## Searching crystals that contain indium for a wanted band gap

The task here is to pick out, from 11 crystals that contain indium, one with a band gap of 1.450 eV to within 0.060 eV. The band gap is calculated one crystal after another, using PBE in ABINIT 10.8.3. Before these calculations, the structures had been relaxed with PBEsol. The mean atomic mass is already known for each candidate:

| candidate | mean atomic mass (u) |
|---|---|
| NaInO (P4/mmm) | 51.3 |
| Cs2InAgBrCl5 (I4mm) | 74.6 |
| GaInSbAs (P3m1) | 95.3 |
| In3P2N (P3m1) | 70.1 |
| GaIn7N8 (Pmm2) | 61.6 |
| Ga2InB2P5 (I-4m2) | 43.1 |
| AlIn3As2P2 (Cm) | 72.9 |
| Sc2Al2GaInN6 (P4mm) | 34.4 |
| Al3InN4 (P3m1) | 31.5 |
| Y2GaInN4 (R3m) | 52.3 |
| ScInB2O6 (R-3) | 27.7 |

Past results on crystals that contain indium point one way. A higher mean atomic mass usually comes with a smaller band gap, and that helps decide what to try. Candidate 1 is Cs2InAgBrCl5, with a band gap of 0.704 eV. The result is below the target, so the next candidate should have a lower mean atomic mass. GaIn7N8 has 61.6 u and comes out at 0.000 eV. With GaIn7N8, the result moved off target despite its mean atomic mass. The search goes on. Since the result is below the target, we turn to a crystal with a lower mean atomic mass, namely Sc2Al2GaInN6 (34.4 u). It gives 0.584 eV. Too low. Going to a lower mean atomic mass, I picked ScInB2O6 (27.7 u), which gives 4.197 eV. A linear estimate from the two most recent results suggests a mean atomic mass of approximately 32.8 u. The nearest remaining candidate is Al3InN4, with 31.5 u, which yields 1.414 eV. So this crystal is the one, and no further candidates need checking.